Among 14 crystals of space group C2/m, we want one whose shear modulus is 103.0 GPa, within 5.0 GPa. The shear modulus comes from PET-OMAD-S calculations in UPET 0.3.1, one crystal at a time.

For each candidate, the formation energy is known from earlier work. Here are the values.

<table>
<tr><th>candidate</th><th>formation energy (eV/atom)</th></tr>
<tr><td>Y6ScGaN8</td><td>-1.633</td></tr>
<tr><td>BaSrAl8</td><td>-0.215</td></tr>
<tr><td>HfMoN2</td><td>-1.100</td></tr>
<tr><td>Hf5Nb2N7</td><td>-1.729</td></tr>
<tr><td>Al3Cu4</td><td>-0.175</td></tr>
<tr><td>Nb3Al8</td><td>-0.364</td></tr>
<tr><td>Hf4ZnGa6Ag</td><td>-0.390</td></tr>
<tr><td>BaGe2Pb</td><td>-0.298</td></tr>
<tr><td>Y2C3N6</td><td>-0.881</td></tr>
<tr><td>Sc5Al2N7</td><td>-1.823</td></tr>
<tr><td>CaLaAg4Ge4</td><td>-0.435</td></tr>
<tr><td>Na3Sc2InS6</td><td>-1.484</td></tr>
<tr><td>HfNb2C3</td><td>-0.787</td></tr>
<tr><td>AlCuAg</td><td>-0.088</td></tr>
</table>

Earlier results for crystals of space group C2/m show a pattern. Those with a higher formation energy mostly have a lower shear modulus. This guides our choice.

The first candidate is Hf5Nb2N7. The calculation gives 145.0 GPa. Too high. We move to a higher formation energy and choose Na3Sc2InS6, whose formation energy is -1.484 eV/atom. The result is 31.5 GPa. The linear estimate for the formation energy is about -1.638 eV/atom. No crystal left matches it exactly. Y6ScGaN8 comes closest with -1.633 eV/atom and gives 99.5 GPa. So this crystal is the one we wanted. We stop.